For AlRu (CsCl type), the question is which share of Al replaced by Si gives a volume per atom of 12.48 Å³, to within 0.04 Å³. It is answered with PET-OMAD-S calculations in UPET. Calculations are restricted to 0, 33.3, 66.7 and 100 %, with no values in between.

At 0 %, the first result is 13.15 Å³. The first run used a setting at one end of the available range, and its value was too high. Only settings on one side therefore remain, and the next is 33.3 %, which gives 12.75 Å³.

A straight line through the last two runs reaches the target at about 56 %. The nearest available setting is 66.7 %, which gives 12.46 Å³. This is within the tolerance, so the search ends.